The goal is a band gap of 0.361 eV, with a tolerance of 0.080 eV, among 10 crystals of space group P3m1 that contain sulfur. We work through them one by one with MS2 calculations in GPAW. One thing to keep in mind: the structures were relaxed beforehand with a different method, PBEsol. Here's the mean atomic mass of each candidate, known before we start.

| candidate | mean atomic mass (u) |
|---|---|
| Zn5CdS6 | 52.6 |
| MgZn2CdSe2S2 | 61.2 |
| Pb3TeSeS | 143.4 |
| Zn5HgS6 | 60.0 |
| Zn4SeS3 | 54.6 |
| CdZnS2 | 60.5 |
| Hg3Te2S | 148.2 |
| InCuSeS | 72.3 |
| Ge3TeSeS | 76.1 |
| Zn5PbS6 | 60.5 |

We can lean on what is known for crystals of space group P3m1 that contain sulfur. There, those with a higher mean atomic mass have mostly shown a smaller band gap, and this guides the choice.

For the first run we take MgZn2CdSe2S2 and get 1.821 eV. The value is above the target, so we move to Pb3TeSeS, with its higher mean atomic mass of 143.4 u. It gives 0.403 eV. So this crystal is the match, and the search ends after two runs.